Goal: find a crystal among 9 crystals of two elements with a density of 4.4 g/cm³ ± 0.5 g/cm³. Each candidate gets its own PBEsol run in the unnamed plane-wave code. Known mean atomic mass for all candidates:

| candidate | mean atomic mass (u) |
|---|---|
| HfIr3 (Cu3Au type) | 188.79 |
| MoTe2 (R3m) | 117.05 |
| TiPt3 (P6_3/mmc) | 158.28 |
| WSe2 (C2/m) | 113.93 |
| CuPd (CsCl type) | 84.98 |
| NbSi2 (P6_422) | 49.69 |
| CuPt (R-3m) | 129.31 |
| BeS (rock salt) | 20.54 |
| Ta2N (P-3m1) | 125.30 |

Among crystals of two elements, a higher mean atomic mass has mostly gone with a higher density in earlier results, so the search uses that as a guide.

CuPd goes first and comes out at 10.9 g/cm³.

The result is above the target, so the next candidate should have a lower mean atomic mass. BeS has 20.54 u and comes out at 2.8 g/cm³.

A linear estimate from the two most recent results suggests a mean atomic mass of approximately 33.27 u. The nearest remaining candidate is NbSi2, with 49.69 u, which yields 5.7 g/cm³.

Nothing found after three runs. The goal was 4.4 g/cm³, and the results point to a mean atomic mass somewhere between 20.54 u and 49.69 u. No candidate left to try sits in that range. The nearest value came from NbSi2, with 5.7 g/cm³.